The aim is to find, among 11 crystals that contain lithium, one with a longitudinal speed of sound of 4.18 km/s to within 0.10 km/s. I compute the longitudinal speed of sound for one candidate at a time using PET-OMAD-S in UPET. From earlier calculations, I have the following values of mean nearest-neighbour distance for the candidates.

```
candidate           mean nearest-neighbour distance (Å)
Li3PSe2S2 (P-42m)                                2.2533
LiSbS2 (R-3m)                                    2.6881
Li2YSbTeSe3 (Pm)                                 2.7802
NaLiH4N2 (Fdd2)                                  1.3367
Li2WGeO6 (R-3)                                   1.9062
LiAl3 (Cu3Au type)                               2.8279
LiIn3 (Cu3Au type)                               3.1629
LiAg2Si (Heusler)                                2.6704
Li2AlInSe4 (I-4)                                 2.4547
NaLi3Te2 (Pn-3m)                                 2.9068
LiPd (CsCl type)                                 2.5449
```

Since earlier results for crystals that contain lithium mostly pair a larger mean nearest-neighbour distance with a lower longitudinal speed of sound, I use the mean nearest-neighbour distance to pick which candidate to try.

1. A first calculation for Li2YSbTeSe3 yields 3.59 km/s.
2. Too low. A crystal with a smaller mean nearest-neighbour distance comes next, namely LiPd at 2.5449 Å, which gives 4.16 km/s.

This crystal is the one sought, as its value is close enough to 4.18 km/s to meet the tolerance.